The task: find the share of Cl replaced by S at which CaCl2 (Pnnm) has a lattice parameter a of 6.195 Å, to within 0.010 Å. Each run is a PBEsol calculation in VASP. The choice is limited to 0, 6.25, 12.5 and 25 %, the only settings at which runs can be made.

The first run, at 12.5 %, gives 6.049 Å.

The value is too low. With only one run we cannot yet tell which direction raises it, so a second run follows at 0 %: 6.199 Å.

The result is within the tolerance, so no more runs are needed. The search took two runs.

For exactly 6.195 Å, interpolation between the runs gives about 0.33 %.